At what biaxial strain in the (0001) plane does the volume per atom of Hf2Se3S (P3m1) come to 23.572 Å³ (within 0.060 Å³)? To find out, we ran r2SCAN+D3(BJ) calculations in VASP. The available settings are -3, -2, -1 and 0 %, and no others can be run.

Starting at −3 %, we get 23.198 Å³. The value so far is too low. Since stretching a crystal usually gives it more volume, the next setting to try is −1 %, and it gives 23.970 Å³.

A straight line through the last two runs reaches the target at about −2.0 %. The nearest available setting is −2 %, which gives 23.585 Å³. That lands within the tolerance, so we are done after three runs.